Which of the crystals that contain magnesium reaches a target minimum direct gap

Among 11 crystals that contain magnesium, we look for a crystal whose minimum direct gap equals 4.57 eV within 0.20 eV. Each candidate is calculated in turn with HSE06@PBE in GPAW 26.7.0. The structures come from a prior relaxation with PBEsol.

The table collects the mean atomic mass of the candidates, which we know before starting.

| candidate | mean atomic mass (u) |
|---|---|
| MgZnHg2Te4 (Pmm2) | 125 |
| MgZn2S3 (Imm2) | 42 |
| Mg4Ta2O9 (P3c1) | 40 |
| MgGa3InCdO8 (R3m) | 42 |
| Mg4CdO5 (Cm) | 29 |
| MgSnBi2O6 (P4/mmm) | 66 |
| MgCdSnO3 (P3m1) | 51 |
| MgGeN2 (I-42d) | 31 |
| MgO2 (R-3m) | 19 |
| Mg2InTlI8 (Cmmm) | 115 |
| MgO (wurtzite) | 20 |

The choice follows a trend from earlier results for crystals that contain magnesium: those with a higher mean atomic mass mostly show a smaller minimum direct gap.

The first candidate, MgGa3InCdO8, gives 3.49 eV.

To bring the value up, we select MgO2, whose mean atomic mass of 19 u is lower, and obtain 4.70 eV.

With this result, the search finds the crystal that matches the target of 4.57 eV.